### Adjusting biaxial strain in the (0001) plane to reach a given volume per atom in Mo2Te3Se (P3m1)

At which biaxial strain in the (0001) plane does Mo2Te3Se (P3m1) have a volume per atom of 21.76 Å³, within 0.03 Å³? This is determined with PET-OMAD-S+D3(BJ) calculations in UPET. Calculations can be set up at -2.25, -1.5, -0.75 and 0 % and at no other settings.

A first calculation at −0.75 % yields 21.53 Å³.

The value is too low. Since stretching a crystal usually gives it more volume, the next run uses 0 %, which gives 21.75 Å³. The target is met within the tolerance, which ends the search.